We want to know at which share of Sb replaced by As the mean nearest-neighbour distance of Mg3Sb2 (P-3m1) reaches 2.674 Å, within 0.003 Å. We answer this with PET-MAD-S 1.6 calculations in UPET 0.3.1. Runs are available at 0, 25, 50, 75 and 100 % and at no other settings.

We begin at 50 % and obtain 2.721 Å. That is above the target. To learn which way to go we need a second point, and at 100 % the result is 2.664 Å. Between 50 % and 100 % the result crosses the target, so the next run is at 75 %. It gives 2.672 Å. This is within the tolerance, so the search is complete.